### The volume per atom of crystals with the cubic perovskite structure and the search for a prescribed value

The following question is considered: which of 10 crystals with the cubic perovskite structure has a volume per atom of 9.5 Å³, within 1.0 Å³? The volume per atom is obtained with PBE in VASP, one candidate after another. For all candidates the mean atomic mass is known in advance. The values are given in the following table.

```json
[
  {"candidate": "CaSiO3", "mean atomic mass (u)": 23.2},
  {"candidate": "SrZrO3", "mean atomic mass (u)": 45.4},
  {"candidate": "CsCdF3", "mean atomic mass (u)": 60.5},
  {"candidate": "TlPbI3", "mean atomic mass (u)": 158.5},
  {"candidate": "BaMoO3", "mean atomic mass (u)": 56.3},
  {"candidate": "CsCaBr3", "mean atomic mass (u)": 82.5},
  {"candidate": "CaHfO3", "mean atomic mass (u)": 53.3},
  {"candidate": "RbSnCl3", "mean atomic mass (u)": 62.1},
  {"candidate": "SrMoO3", "mean atomic mass (u)": 46.3},
  {"candidate": "CaMoO3", "mean atomic mass (u)": 36.8}
]
```

Among crystals with the cubic perovskite structure, earlier results indicate that the volume per atom is mostly larger where the mean atomic mass is higher. The candidates are selected with this in mind. The first candidate is SrMoO3, for which a volume per atom of 12.8 Å³ is obtained. A crystal with a lower mean atomic mass is needed because the last value is too high. The choice falls on CaMoO3 (mean atomic mass 36.8 u), which gives 12.4 Å³. This result is too high, so a crystal with a lower mean atomic mass is taken next: CaSiO3, with a mean atomic mass of 23.2 u. It gives 9.4 Å³. This crystal is therefore the one that was sought, and the search ends.